Question: at which biaxial strain in the (0001) plane does the mean nearest-neighbour distance of B2AsP (P3m1) reach 2.0134 Å, within 0.0020 Å? Calculations with GFN1-xTB in tblite 0.8.0 are used to answer it. The available settings are restricted to -2.4, -1.2, 0, +1.2 and +2.4 %.

At 0 %, the first calculation yields 2.0014 Å. So far the result is too low. It is known that stretching a crystal usually moves its atoms apart. The next setting is therefore +2.4 %, and it yields 2.0237 Å. A straight line through the last two runs reaches the target at about +1.3 %. The nearest available setting is +1.2 %, which gives 2.0126 Å. The value is within the tolerance. The search ends.